# Matching a wanted band gap within crystals that contain silicon

The goal is a crystal with a band gap of 1.854 eV. A deviation of up to 0.200 eV is accepted. There are 14 crystals that contain silicon to choose from. We calculate them one by one with HSE06@PBE in GPAW 26.7.0. Before these calculations, the structures were relaxed with a different method, PBE.

The mean atomic mass of each candidate is already known. The table lists it.

| candidate | structure | mean atomic mass (u) |
|---|---|---|
| Si3GeO8 | Fmm2 | 23.7 |
| CdSiO3 | R-3c | 37.7 |
| ZnAg2SiSe4 | I-4 | 78.1 |
| Mg3SiO5 | R3m | 20.1 |
| Si4SnC5 | Imm2 | 29.1 |
| SiO2 | I4_1/amd | 20.0 |
| SiO2 | Imma | 20.0 |
| SiSn2CO8 | C2 | 33.8 |
| Ga2SiO5 | Pnma | 30.9 |
| Al4SiGeS10 | Pmn2_1 | 33.1 |
| YAlSi2O7 | C2/m | 25.8 |
| Hf4Si2GeSnO16 | P-4m2 | 50.7 |
| Tl2SiF6 | Fm-3m | 61.2 |
| SiGeO4 | Cc | 27.5 |

Among crystals that contain silicon, earlier results link a higher mean atomic mass to a smaller band gap in most cases. This guides the search. The search begins with CdSiO3, which gives a band gap of 4.115 eV. The value exceeds the target. A higher mean atomic mass is called for. Tl2SiF6 has 61.2 u and gives 6.223 eV. The calculation for Tl2SiF6 moved away from the target. So the rule based on the mean atomic mass does not always hold. The search proceeds. Since the result is too high, ZnAg2SiSe4 comes next. Its mean atomic mass of 78.1 u is higher. The calculation gives 1.719 eV. This meets the target of 1.854 eV, so the search ends here.